### Finding a crystal with a chosen electron affinity among films with (110) faces

Which of these 9 films with (110) faces has an electron affinity of 4.54 eV, within 0.10 eV? We find out by running LDA in GPAW on one candidate at a time.

We know the mean nearest-neighbour distance of every candidate from earlier calculations. The table shows them.

| candidate | crystal structure | film | mean nearest-neighbour distance (Å) |
|---|---|---|---|
| TiPtGe(110) | half-Heusler | 4.2 Å | 2.432 |
| LiCl(110) | rock salt | 16.1 Å | 2.428 |
| ZnGeAs2(110) | I-42d | 4.0 Å | 2.346 |
| Ga2SbP(110) | – | 8 Å, Sb at the surface | 2.378 |
| SrF2(110) | fluorite | 12.0 Å | 2.408 |
| Cu3AgO2(110) | Cmce | 8.7 Å | 1.882 |
| SnS2(110) | I-42d | 5.7 Å | 2.367 |
| BaS(110) | rock salt | 8.9 Å | 2.987 |
| AlP(110) | zinc blende | 5.8 Å | 2.327 |

We lean on a trend from earlier results. In films with (110) faces, the ones with a larger mean nearest-neighbour distance mostly show a smaller electron affinity, and that tells us where to look. We try BaS(110) first and find 2.14 eV. That lands too low. We choose TiPtGe(110), which has a smaller mean nearest-neighbour distance of 2.432 Å, and get 4.49 eV. So TiPtGe(110) is our answer, with 4.49 eV. It takes two runs to get there.